# Finding the pressure that gives Hf2Ti3SiCN3 (Imm2) a chosen lattice parameter b

For Hf2Ti3SiCN3 (Imm2), which pressure gives a lattice parameter b of 4.4124 Å, to within 0.0005 Å? Calculations with PET-OMAD-S, run in UPET, will tell us. The runs are restricted to 0, 1.5, 3, 4.5 and 6 GPa, and no other settings can be used.

Starting at 3 GPa, we obtain 4.4108 Å. This is too low. With only one run it is not clear which way to go, so a second run is made at 1.5 GPa. It gives 4.4089 Å. From a straight line through the two most recent points, the target lies near 4.3 GPa. At 4.5 GPa, the nearest available setting, the result is 4.4121 Å. The target of 4.4124 Å is met within the tolerance, and the search ends here.

Below is a summary of all the runs, kept in the order in which they were made.

```
pressure (GPa)   b (Å)
3               4.4108
1.5             4.4089
4.5             4.4121
```